A search of crystals that contain lutetium for a prescribed maximum zone-centre phonon frequency without LO shift

For 13 crystals that contain lutetium, the maximum zone-centre phonon frequency without LO shift is not yet known. The crystal that reaches 758.62 cm⁻¹, within 30.00 cm⁻¹, is located by calculating the candidates successively with WC in SIESTA. For each of the candidates, the volume per atom is already known from previous calculations and is shown below.

```
candidate,volume per atom (Å³)
Li2Lu (cubic Laves),21.6
LuAl2 (cubic Laves),18.8
LuSc2N3 (Immm),11.8
LuTaO4 (Cmmm),12.7
LuScO3 (I4/mcm),13.0
LaLuO3 (I4/mcm),14.4
Rb2LiLuCl6 (R-3m),27.1
LuBi (rock salt),28.9
LuAg (CsCl type),21.4
LuH2 (fluorite),10.1
LuMg2 (P6_3/mmc),24.5
K2LiLuCl6 (R-3m),26.4
LuYO3 (I4/mcm),13.6
```

Earlier results for crystals that contain lutetium show that those with a larger volume per atom mostly have a lower maximum zone-centre phonon frequency without LO shift. This guides the choice of candidates. The first calculation concerns Rb2LiLuCl6, and the result is 362.02 cm⁻¹. Since the value is too low, LuAl2 is calculated next, its volume per atom (18.8 Å³) being smaller. The result is 445.95 cm⁻¹. This is too low, so a crystal with a smaller volume per atom is taken next: LuTaO4, whose volume per atom is 12.7 Å³. It gives 811.58 cm⁻¹. A straight line through the preceding two results points to a volume per atom of about 13.6 Å³. The candidate nearest this value is LuYO3 (13.6 Å³), for which 843.19 cm⁻¹ is obtained. The calculation for LuYO3 does not follow the rule of thumb, as the result moves away from the target. Other factors besides the volume per atom are evidently involved, and further candidates are considered. Since the value is too high, LaLuO3 is calculated next, its volume per atom (14.4 Å³) being larger. The result is 761.26 cm⁻¹. This crystal is the one sought, and the search concludes after five runs.